### The minimum direct gap of crystals that contain aluminium and the search for a wanted value

Which of 12 crystals that contain aluminium has a minimum direct gap of 1.7 eV, within 0.2 eV? To answer this, PBEsol calculations are run in Quantum ESPRESSO on one candidate after another.

The following table collects the mean nearest-neighbour distance of every candidate, taken from earlier calculations.

| candidate | mean nearest-neighbour distance (Å) |
|---|---|
| Al3Ga3As2P4 (Pmm2) | 2.383 |
| Sc2AlInN4 (P3m1) | 2.020 |
| ScAl2Ga3As6 (P3m1) | 2.470 |
| Al2GaSb2P (Cm) | 2.465 |
| K2NaAlF6 (Fm-3m) | 2.075 |
| Sc3AlN4 (R-3m) | 2.174 |
| Sc3AlN4 (P2_1/m) | 2.158 |
| Sc3AlBN5 (Cm) | 1.869 |
| ScAl2Ga3N6 (P3m1) | 1.935 |
| Al3GaO6 (R-3) | 1.871 |
| AlGa2N3 (P-3m1) | 2.073 |
| LiAlS2 (R3m) | 2.228 |

The choice was guided by a trend seen in earlier results for crystals that contain aluminium, namely that a larger mean nearest-neighbour distance mostly comes with a smaller minimum direct gap.

The first candidate is ScAl2Ga3As6, and its minimum direct gap comes out as 0.9 eV. The value falls short of the target, and the search therefore moves to a smaller mean nearest-neighbour distance. For Al3Ga3As2P4, with a mean nearest-neighbour distance of 2.383 Å, the result is 1.4 eV. Since the result lies below the target, the next candidate should have a smaller mean nearest-neighbour distance. This is LiAlS2, with 2.228 Å, and its calculation gives 1.6 eV. With this result the search is complete: this crystal is the one that was looked for, and it took three runs to find it.